Here the target is a maximum zone-centre phonon frequency without LO shift of 1128 cm⁻¹, within 100 cm⁻¹. There are 16 crystals that contain oxygen to choose from. We work through them one at a time with HSE06+D3(BJ) in the unnamed plane-wave code. Earlier calculations give the volume per atom of each candidate. They are listed below.

```
candidate  structure  volume per atom (Å³)
SiO2       CdI2 type                 9.129
H3C8N2O2        P2_1                10.894
HfO2       CdI2 type                13.566
H4C4NO          C2/c                 9.303
SiGeO4        I4_1/a                10.943
TaO2       CdI2 type                12.057
CdHg3O4           Pm                15.204
SnO2       CdI2 type                12.967
NiO2       CdI2 type                 9.684
PH2C8OF3         P-1                12.128
H5C5N3O          P-1                 9.586
V2O5          P2_1/m                11.127
GeO2       CdI2 type                10.632
PH13C16O2        P-1                 9.547
H4C9N2O         C2/m                 9.766
SO2             Aea2                18.112
```

Earlier work on crystals that contain oxygen helps here. In those crystals, the maximum zone-centre phonon frequency without LO shift mostly falls as the volume per atom rises. So we pick candidates accordingly.

1. First up is H4C4NO, with a result of 3329 cm⁻¹.
2. This is above the target. Next comes HfO2, whose volume per atom is larger: 13.566 Å³. It gives 577 cm⁻¹.
3. The last two results, joined by a straight line, point to a volume per atom of roughly 12.712 Å³. Next: SnO2 (12.967 Å³), result 541 cm⁻¹.
4. SnO2 does not follow the rule of thumb. Its result is further from the target. Other things besides the volume per atom matter, so we press on. A smaller volume per atom should bring the value up. So we try TaO2, at 12.057 Å³. The result is 636 cm⁻¹.
5. This is below the target. Next comes V2O5, whose volume per atom is smaller: 11.127 Å³. It gives 1160 cm⁻¹.

That matches 1128 cm⁻¹. The search ends after five runs.